We require a crystal, from 12 crystals that contain hafnium, whose maximum zone-centre phonon frequency without LO shift is 282.3 cm⁻¹ (tolerance 20.0 cm⁻¹). Each candidate is calculated in turn with VASP at the PBEsol level.

Previous calculations provide the bulk modulus for each candidate, as follows.

| candidate | structure | bulk modulus (GPa) |
|---|---|---|
| Hf3Pd5 | P4/mmm | 178.9 |
| HfS2 | Pca2_1 | 101.3 |
| Hf2TiTaN4 | I-4m2 | 308.0 |
| HfSiGe4N8 | R3m | 234.0 |
| CsRbHfI6 | F-43m | 11.2 |
| Hf2NiPtSn2 | R3m | 146.6 |
| HfTiPb2O6 | R3m | 143.8 |
| HfTaSi | Ima2 | 186.4 |
| HfSnO4 | Cmmm | 204.5 |
| HfTaC2 | P4/mmm | 300.7 |
| HfTiSe4 | P2_1/m | 71.3 |
| ZrHfTiGeO8 | I-4 | 222.2 |

Earlier results for crystals that contain hafnium show that those with a higher bulk modulus mostly have a higher maximum zone-centre phonon frequency without LO shift. This guides the choice of candidates.

We began with HfS2, which gives 383.3 cm⁻¹. Being too high, this points towards a lower bulk modulus. The candidate HfTiSe4, with a bulk modulus of 71.3 GPa, gives 269.6 cm⁻¹. That matches the target of 282.3 cm⁻¹, so this is the crystal being looked for.